## Search among crystals of two elements for a given maximum zone-centre phonon frequency without LO shift

Target: a maximum zone-centre phonon frequency without LO shift of 242.80 cm⁻¹, within 20.00 cm⁻¹, among 14 crystals of two elements. Each candidate is calculated in turn with PBEsol+D3(BJ) in GPAW. Each candidate's mean nearest-neighbour distance, as obtained in earlier calculations, is given in the table.

```json
[
  {"candidate": "GaP", "structure": "zinc blende", "mean nearest-neighbour distance (Å)": 2.36},
  {"candidate": "GaSe", "structure": "P-6m2", "mean nearest-neighbour distance (Å)": 2.44},
  {"candidate": "Li3N", "structure": "P6_3/mmc", "mean nearest-neighbour distance (Å)": 2.02},
  {"candidate": "Cu2O", "structure": "Pn-3m", "mean nearest-neighbour distance (Å)": 1.82},
  {"candidate": "LiAl3", "structure": "Cu3Au type", "mean nearest-neighbour distance (Å)": 2.80},
  {"candidate": "GeO2", "structure": "rutile", "mean nearest-neighbour distance (Å)": 1.89},
  {"candidate": "BN", "structure": "wurtzite", "mean nearest-neighbour distance (Å)": 1.55},
  {"candidate": "GaSb", "structure": "wurtzite", "mean nearest-neighbour distance (Å)": 2.61},
  {"candidate": "LiAl", "structure": "Fd-3m", "mean nearest-neighbour distance (Å)": 2.70},
  {"candidate": "LiGa3", "structure": "Cu3Au type", "mean nearest-neighbour distance (Å)": 2.79},
  {"candidate": "GaS", "structure": "P6_3/mmc", "mean nearest-neighbour distance (Å)": 2.33},
  {"candidate": "SiC", "structure": "P6_3mc", "mean nearest-neighbour distance (Å)": 1.88},
  {"candidate": "MgO", "structure": "rock salt", "mean nearest-neighbour distance (Å)": 2.09},
  {"candidate": "InN", "structure": "wurtzite", "mean nearest-neighbour distance (Å)": 2.14}
]
```

Earlier results for crystals of two elements show that those with a larger mean nearest-neighbour distance mostly have a lower maximum zone-centre phonon frequency without LO shift, which guides the choice. The maximum zone-centre phonon frequency without LO shift of Cu2O, the first candidate, comes out as 688.78 cm⁻¹. Since the value exceeds the target, GaSe follows, with a larger mean nearest-neighbour distance (2.44 Å) and a result of 319.30 cm⁻¹. A straight line through the last two results puts the target at a mean nearest-neighbour distance of about 2.57 Å. Of those left, GaSb comes nearest (2.61 Å) and gives 233.50 cm⁻¹. This is within tolerance of the target, 242.80 cm⁻¹, so this crystal is the one sought. The search took three runs.